Screening crystals that contain oxygen for a chosen value of effective electron mass

The question is which of 11 crystals that contain oxygen has an effective electron mass of 0.249 mₑ to within 0.010 mₑ. The effective electron mass is obtained candidate by candidate from r2SCAN+D3(BJ) calculations in GPAW 26.7.0. All structures had been relaxed with PBEsol before the properties were calculated with a different method. Each candidate has already had its minimum direct gap calculated, and these earlier results are summarised below.

```
candidate,structure,minimum direct gap (eV)
AlIn3O6,Cm,1.89
ZnGeO3,R3c,2.23
BaO2,I4/mmm,2.62
AlGa3O6,Cm,3.48
MgZnO2,P-6m2,2.56
Ga3InCd2O8,R-3m,1.97
LiAlO2,R-3m,7.52
MgZnCd2O4,P3m1,0.48
Na2GeO3,Cmc2_1,3.98
Li2TeO4,Cmcm,2.73
RbLaSn2O6,P4/mmm,2.61
```

Among crystals that contain oxygen, a larger minimum direct gap has mostly gone together with a larger effective electron mass in earlier results. This trend, which we apply only within crystals that contain oxygen, guides our choice.

The first candidate is Li2TeO4, whose effective electron mass comes out at 0.576 mₑ.

That is too high, so the next candidate should have a smaller minimum direct gap: MgZnCd2O4, with 0.48 eV, which gives 0.166 mₑ.

The result is too low, so we pick Ga3InCd2O8, which has a larger minimum direct gap of 1.97 eV. Its calculation gives 0.214 mₑ.

That is too low, so the next candidate should have a larger minimum direct gap: ZnGeO3, with 2.23 eV, which gives 0.247 mₑ.

This crystal satisfies the target of 0.249 mₑ, which ends the search.